## Finding the pressure that gives HfGeO4 (I4_1/a) its wanted mean nearest-neighbour distance

For HfGeO4 (I4_1/a), we search for the pressure that brings the mean nearest-neighbour distance to 1.815 Å, within 0.002 Å. Each run uses SevenNet-l3i5 in SevenNet. Only the settings 0, 5, 10 and 20 GPa are available for a run, and the search stays within them.

The search begins at 0 GPa, which gives 1.850 Å.
At this point the value is too high. The next run uses 5 GPa, because pressure usually brings the atoms closer together, and it gives 1.840 Å.
A linear estimate from the last two runs puts the target near 17.5 GPa. We run the nearest available setting, 20 GPa, and obtain 1.814 Å.
The search ends here, since the result matches 1.815 Å within the tolerance.